Out of 9 crystals that contain gallium, we want the one with a band gap of 0.628 eV, within 0.080 eV. Candidates are calculated in turn with PBE+D3(BJ), using CP2K. We used structures already relaxed with PBE and did not relax them again. Listed below is the known mean atomic mass for each of the candidates.

<table>
<tr><th>candidate</th><th>mean atomic mass (u)</th></tr>
<tr><td>Ga3InO6 (Cm)</td><td>42.0</td></tr>
<tr><td>GaIn3As4 (Amm2)</td><td>89.2</td></tr>
<tr><td>Ga3In4P7 (R3m)</td><td>63.2</td></tr>
<tr><td>GaInCuO4 (R3m)</td><td>44.6</td></tr>
<tr><td>GaIn2BiSe6 (R3)</td><td>98.2</td></tr>
<tr><td>GaTlAu (Imma)</td><td>157.0</td></tr>
<tr><td>GaAl3N4 (Pm)</td><td>25.8</td></tr>
<tr><td>AlGa5N6 (P31m)</td><td>38.3</td></tr>
<tr><td>ZnGa2Cd2GeO8 (Cm)</td><td>45.0</td></tr>
</table>

For crystals that contain gallium, earlier results point to a pattern: when the mean atomic mass is higher, the band gap is mostly smaller. We choose candidates with that in mind. Starting with AlGa5N6, we get 2.079 eV. Too high, which points to a higher mean atomic mass. GaIn3As4, at 89.2 u, gives 0.000 eV. A straight line through the last two results puts the target at a mean atomic mass of about 73.8 u. The nearest remaining candidate is Ga3In4P7, at 63.2 u, and it gives 0.491 eV. From the last two results, a straight line gives a mean atomic mass of about 55.9 u. Closest among the rest is ZnGa2Cd2GeO8 at 45.0 u, which gives 0.564 eV. The search stops with this crystal, since it is the one we were looking for.